I wanted to find the pressure at which Ag5I2F3 (Immm) has a lattice parameter b of 5.3542 Å, give or take 0.0070 Å, and used PBE+D3(BJ) in GPAW 26.7.0 to get there. For this I'm restricted to runs at 0, 1.5, 3 and 4.5 GPa.

First I tried 0 GPa. That gives 5.4107 Å.
So far the value is too high. We know that pressure usually shortens the lattice parameters, so the next setting I tried was 3 GPa. It gave 5.3088 Å.
A linear estimate from the last two runs gives roughly 1.7 GPa, so the next run was at 1.5 GPa, the closest I can do, with 5.3568 Å.
That falls inside the tolerance, and the search took three runs in total.

To sum up, here is each run in the sequence I carried them out:

| pressure (GPa) | b (Å) |
|---|---|
| 0 | 5.4107 |
| 3 | 5.3088 |
| 1.5 | 5.3568 |